Tuning the density of WMoTe2Se2 (P-6m2) through the biaxial strain in the (0001) plane

The task was to set the biaxial strain in the (0001) plane so that WMoTe2Se2 (P-6m2) had a density of 8.64 g/cm³, within 0.01 g/cm³. Calculations with PET-OMat-S+D3(BJ) in UPET answered it. We could run the calculations at -0.75, 0, +0.75 and +1.5 % and at no other settings.

We started at 0 %. The result was 8.73 g/cm³. We had a value that was too high. The physics was clear: stretching a crystal usually lowers its density. So +0.75 % came next. Its result was 8.64 g/cm³. This lay within the tolerance of the target, so we stopped.